# Biaxial strain in the (111) plane required for a target mean nearest-neighbour distance in CsCdF3 (cubic perovskite)

Target: a mean nearest-neighbour distance of 2.485 Å for CsCdF3 (cubic perovskite), within 0.001 Å. Variable: biaxial strain in the (111) plane. Method: PBE in VASP. Runs are available only at 0, +1, +2 and +3 %.

The search begins at 0 %, with a result of 2.470 Å.

The result so far is too low, and stretching a crystal usually moves its atoms apart. This points to +1 %, which gives 2.474 Å.

From a straight line through the two latest results, the target is expected near +3.7 %. At +3 %, the nearest setting available, the result is 2.485 Å.

The result lies within tolerance. Total: three runs.